Which biaxial strain in the (001) plane gives PdPtW (Imm2) a density of 18.45 g/cm³? We accept results within 0.04 g/cm³. The calculations use the unnamed code with PBEsol. Only a fixed set of settings can be used. These are -3.6, -2.4, -1.2 and 0 %.

The first run, at 0 %, gives 18.18 g/cm³. From physics we know that stretching a crystal usually lowers its density. The current value is too low, so we move to -2.4 %. The result is 18.73 g/cm³.

We draw a straight line through the last two results. It meets the target near -1.2 %. We run at -1.2 %, the closest setting, and get 18.46 g/cm³. It is within the tolerance. So three runs were enough to reach the target.